Of 8 crystals that contain lutetium, one is sought whose volume per atom comes to 24.7 Å³, within 0.4 Å³. Each candidate is calculated in turn with PBEsol in GPAW 26.7.0.

For each candidate, the mean atomic mass is already available:

| candidate | mean atomic mass (u) |
|---|---|
| LuRu (CsCl type) | 138.0 |
| LaLuB12 (Fm-3m) | 31.7 |
| La2LuScO6 (P-6m2) | 59.4 |
| LaLuSc2Se6 (P3m1) | 87.8 |
| Lu4CdNi (F-43m) | 145.2 |
| LuYAu2Bi4 (P4mm) | 186.7 |
| LuOs2Si2 (I4/mmm) | 122.3 |
| LuYAg6 (R-3m) | 113.9 |

Among crystals that contain lutetium, a higher mean atomic mass has mostly gone with a larger volume per atom in earlier results, and the search uses this as a guide.

For the first candidate, LuYAg6, the volume per atom comes out as 19.2 Å³.

The result is too low. A crystal with a higher mean atomic mass follows, LuYAu2Bi4 at 186.7 u, and gives 25.0 Å³.

The result lies within the tolerance, so this crystal is the one sought. The search took two runs.